Calculations with PBEsol in VASP were made to find at which strain along [010] under uniaxial stress the volume per atom of GaIn5As2P4 (P1) would come to 25.058 Å³, with a tolerance of 0.020 Å³. Only the settings -3, -2, -1 and 0 % were open to calculation.

The search began at -1 %, where the value came out at 25.165 Å³.

The value obtained so far was too high. Since stretching a crystal usually gives it more volume, the next run used -3 %, which gave 24.936 Å³.

A linear estimate from the last two runs placed the target near -1.9 %. The run was made at the nearest available setting, -2 %, and gave 25.049 Å³.

The result was therefore close enough to the target of 25.058 Å³, and no further runs were made.